This search looks for a crystal among 12 crystals that contain silicon whose effective hole mass comes to 2.5 mₑ, to within 0.1 mₑ. Each is calculated in turn with PBE in Quantum ESPRESSO 7.5. Before this step, each structure was relaxed with PBEsol. For each candidate, band gap is already known from earlier calculations:

| candidate | band gap (eV) |
|---|---|
| Si4GeSn (Imm2) | 0.30 |
| Ti3SiO8 (Cmmm) | 1.61 |
| ZrSiO4 (I4_1/amd) | 4.76 |
| Si2GeSnO8 (Immm) | 2.52 |
| Si3Ge5 (R3m) | 0.52 |
| Si2Ge (P-3m1) | 0.56 |
| Zr3Si3N8 (R3) | 2.51 |
| Lu2TaNbSi4O16 (P-4m2) | 2.89 |
| ZrHf2SiO8 (I-4m2) | 4.25 |
| HfSiC2 (P6_3mc) | 1.05 |
| ZnSiN2 (R3m) | 0.74 |
| ZrSi2GeO8 (Cmm2) | 2.51 |

Guide for the selection: in earlier results for crystals that contain silicon, band gaps and effective hole masses mostly rise together.

The first crystal calculated is Zr3Si3N8, with an effective hole mass of 1.5 mₑ.

This lies below the target. A crystal with a larger band gap is tried next: ZrHf2SiO8, at 4.25 eV. The result is 2.7 mₑ.

This is too high, so a crystal with a smaller band gap comes next: Lu2TaNbSi4O16, whose band gap is 2.89 eV. It gives 2.5 mₑ.

The result is close enough to 2.5 mₑ, so this crystal is the one. Search finished.